To find the strain along [0001] under uniaxial stress at which the minimum direct gap of ZnO (wurtzite) comes to 1.920 eV within 0.007 eV, we ran G0W0@PBEsol calculations in VASP. We did not relax the structures again. They had been relaxed earlier with PBE. Only the settings -1.2, 0, +1.2 and +2.4 % were available for the runs.

A first run was made at +1.2 % and gave 1.830 eV. Because the value was too low and one run gave no direction, we made a second run at 0 %. It came out at 1.880 eV. A straight line through the last two runs reached the target at about -1.0 %. The nearest available setting was -1.2 %, which gave 1.921 eV. This was within the tolerance, so the search ended after three runs.